# Finding a crystal with a wanted formation energy among crystals that contain aluminium

Among 12 crystals that contain aluminium, one with a formation energy of −0.41 eV/atom, within 0.10 eV/atom, is sought. Candidates are calculated one at a time with SevenNet-l3i5 in SevenNet. The following values of volume per atom for the candidates come from earlier calculations.

| candidate | structure | volume per atom (Å³) |
|---|---|---|
| AlGaIn2N4 | P-4m2 | 13.458 |
| Al6CoRu3 | P3m1 | 15.148 |
| TaAlPb2O6 | P4/mmm | 12.589 |
| La2ScAlO6 | C2/m | 12.343 |
| Al4CoRhIr2 | P4/mmm | 13.247 |
| Al3PN2 | P3m1 | 13.340 |
| ScAlO3 | R3c | 10.050 |
| LiAlO2 | P4_12_12 | 10.809 |
| Sr2TaAlO6 | P4/mcc | 12.279 |
| ScAl3O6 | Cm | 10.574 |
| GaAlSb2 | Pmc2_1 | 30.046 |
| AlGaO3 | R32 | 9.384 |

Earlier results for crystals that contain aluminium show that those with a larger volume per atom mostly have a higher formation energy, and this guides the choice.

The first calculation, for GaAlSb2, gives −0.15 eV/atom.

That lies above the target. Choosing a smaller volume per atom leads to Al6CoRu3, at 15.148 Å³, which gives −0.50 eV/atom.

This crystal is the one that was looked for, so the search ends here.